The question is at which share of Pb replaced by Ge the volume per atom of Pb4Te2SeS (Pmm2) reaches 29.410 Å³, to within 0.300 Å³. Calculations with GPAW 26.7.0 at the PBE level are used to answer it. Calculations are, however, available only at 0, 25, 50, 75 and 100 %, so the answer must be drawn from these settings alone.

A first calculation at 75 % produces 26.898 Å³.

The result lies below the target, but one run cannot indicate the direction to move. A second run at 100 % gives 25.000 Å³.

A linear estimate from the last two points places the target near 42 %, so the next run is at 50 %, the closest setting available. It gives 29.229 Å³.

As this is within the tolerance of the target, the search is complete, having required three runs in all.